This brief seeks the biaxial strain in its plane that brings the effective hole mass of GeSnSe2 (single layer) to 0.426 mₑ within 0.002 mₑ, using GLLB-SC in GPAW. Before the calculations, the structures were relaxed using rev-vdW-DF2. No settings other than 0, +1.2, +2.4 and +3.6 % are available for calculation.

A first run at 0 % yields 0.373 mₑ. Too low at the first, end-of-range setting. That leaves settings on one side only. The next, +1.2 %, gives 0.419 mₑ.

The direction is right, the step too small. A run further on, at +3.6 %, yields 0.496 mₑ. The results at +1.2 % and +3.6 % lie either side of the target, so +2.4 % comes next. It returns 0.430 mₑ. No setting meets the target. +1.2 % and +2.4 % are neighbours, and 0.426 mₑ lies between their results, but neither is within the tolerance. The closest is +2.4 %, at 0.430 mₑ. A straight line between the two reaches 0.426 mₑ at about +2.0 %.